Among 10 crystals of space group R32, we look for a minimum direct gap of 4.2 eV, within 0.2 eV. One candidate at a time, WC calculations in FLEUR MaX-R8.1 give the minimum direct gap. All structures come from a prior relaxation with PBEsol. Below, each candidate comes with its known mean atomic mass.

| candidate | mean atomic mass (u) |
|---|---|
| AlInO3 | 37.96 |
| KLiBi2O6 | 56.00 |
| AlGaO3 | 28.94 |
| LuYAl2O6 | 41.38 |
| HfZnO3 | 58.37 |
| GaInO3 | 46.51 |
| CdSnO3 | 55.82 |
| ScGaO3 | 32.54 |
| ZnSnO3 | 46.42 |
| LaYAl2O6 | 37.78 |

Among crystals of space group R32, a higher mean atomic mass mostly goes with a smaller minimum direct gap, according to earlier results. This guides which candidate we try.

For ScGaO3, the first candidate, we get 3.9 eV. The value falls short, and AlGaO3 (mean atomic mass 28.94 u, which is lower) comes next, giving 4.2 eV. So this crystal is the one we look for, found after two runs.